### Selection among crystals that contain lithium of a crystal with a prescribed maximum zone-centre phonon frequency without LO shift

The following question is considered: which of 13 crystals that contain lithium has a maximum zone-centre phonon frequency without LO shift of 692.28 cm⁻¹, within 20.00 cm⁻¹? The maximum zone-centre phonon frequency without LO shift is obtained with SevenNet-l3i5 in SevenNet, one candidate after another.

The table below lists the volume per atom of the candidates, as obtained in earlier calculations.

| candidate | structure | volume per atom (Å³) |
|---|---|---|
| LiSi | Fd-3m | 15.17 |
| Na2LiNbO4 | P-6m2 | 13.26 |
| Li2BiSbTe4 | Pmma | 29.99 |
| Li2ScInO4 | I-4m2 | 10.92 |
| LiDy4MnCd2 | R-3m | 25.51 |
| NaLiY2Te4 | Cm | 30.70 |
| LiCuBr2 | P4/mmm | 19.91 |
| LiZnCu2 | P4/mmm | 12.76 |
| LiAl4Cu3O8 | C2 | 11.72 |
| LiPtSi | half-Heusler | 15.67 |
| Li4YNbO6 | C2 | 10.59 |
| LiInSe | P4/mmm | 26.29 |
| Li2TaNbO6 | P4/m | 11.75 |

In earlier results for crystals that contain lithium, the maximum zone-centre phonon frequency without LO shift mostly falls as the volume per atom rises, a larger volume per atom going with a lower maximum zone-centre phonon frequency without LO shift. This trend guides the selection.

1. As the first candidate, NaLiY2Te4 is taken. Its maximum zone-centre phonon frequency without LO shift comes out as 228.57 cm⁻¹.
2. This result is too low, so a crystal with a smaller volume per atom is taken next: LiPtSi, with a volume per atom of 15.67 Å³. It gives 415.89 cm⁻¹.
3. A crystal with a smaller volume per atom is needed because the last value is too low. The choice falls on Li4YNbO6 (volume per atom 10.59 Å³), which gives 703.05 cm⁻¹.

This crystal is therefore the one that was sought, and the search ends.